This search identifies, among 10 crystals of space group R3c, a crystal whose band gap equals 2.71 eV within 0.10 eV, calculating one candidate at a time (WC, FLEUR). The calculations use structures previously relaxed with PBE.

Already known for all candidates is the mean atomic mass, shown below.

```
candidate  mean atomic mass (u)
ScBiO3                    60.39
AlBiO3                    56.79
LuAlO3                    49.99
YScO3                     36.37
AlGaO3                    28.94
ScAlO3                    23.99
RuBiO3                    71.61
AlInO3                    37.96
BiFeO3                    62.56
ScInO3                    41.55
```

Earlier results for crystals of space group R3c show that a higher mean atomic mass mostly goes with a smaller band gap, which guides the choice.

1. For ScAlO3, the first candidate, the band gap is 4.65 eV.
2. To lower the result, the next candidate has a higher mean atomic mass: ScInO3 at 41.55 u, yielding 2.65 eV.

This is the crystal sought, found after two runs.